This memo tracks a search: for Ga2SbAs (R3m), what pressure brings the volume per atom to 26.05 Å³ within 0.10 Å³? Each run uses PBE in SIESTA 5.4.2. The choice is restricted to the settings we can actually run, which are 0, 1.5, 3, 4.5 and 6 GPa.

The first run, at 0 GPa, gives 27.42 Å³. So far the result is too high. We know that pressure lowers the volume per atom, so that points to 1.5 GPa as the next setting. It gives 26.66 Å³. A straight line through the last two runs reaches the target at about 2.7 GPa. The nearest available setting is 3 GPa, which gives 26.01 Å³. The search ends here, since this is within the tolerance. Total: three runs.